### Adjusting the pressure to reach a required minimum direct gap of SrSn2PbO6 (P-6m2)

At which pressure does the minimum direct gap of SrSn2PbO6 (P-6m2) come to 2.580 eV, within 0.007 eV? This was determined from PBEsol calculations in VASP. Apart from 0, 1.5, 3 and 6 GPa, no settings are accessible to the runs.

The initial run was done at 6 GPa and yields 2.660 eV. 1.5 GPa was taken next, giving 2.558 eV. This follows because the first run, made at an extreme setting, was too high, so only settings on one side were left. A linear estimate from the last two runs puts the target at about 2.5 GPa. The closest setting available, 3 GPa, was used and gives 2.595 eV. Neither 1.5 GPa nor 3 GPa gives a result within tolerance, although the target of 2.580 eV lies between them and no setting exists in between. The nearer of the two is 3 GPa, at 2.595 eV. Interpolating linearly, the target would be reached at about 2.4 GPa.